# A worked example: screening crystals of space group P3m1 by density

Among 11 crystals of space group P3m1, we look for one whose density comes to 3.2 g/cm³, allowing 0.2 g/cm³ either way. We calculate the density with PBE+D3(BJ) in VASP, one crystal at a time.

To guide the search, we can use the mean atomic mass, which is known for all candidates. Here it is:

| candidate | mean atomic mass (u) |
|---|---|
| ZrSnTeSeS2 | 80 |
| TiW2MoS8 | 64 |
| CaHg2SnO5 | 71 |
| GePb2C | 125 |
| Ge2TeSeS2 | 69 |
| Mo2TeSe3 | 93 |
| Mg2TeS | 52 |
| Bi2PSe3 | 114 |
| TiVSe2S2 | 53 |
| Ga2Tl2SeS3 | 90 |
| TiNbSnS6 | 50 |

Earlier calculations on crystals of space group P3m1 show a trend that guides our choice: crystals of this kind with a higher mean atomic mass mostly have a higher density.

The first candidate is GePb2C. Its density comes out as 8.1 g/cm³. To bring the value down, a crystal with a lower mean atomic mass is needed. Mg2TeS, with a mean atomic mass of 52 u, gives 3.2 g/cm³. This matches the target of 3.2 g/cm³, so this crystal is the one we were looking for. The search took two runs.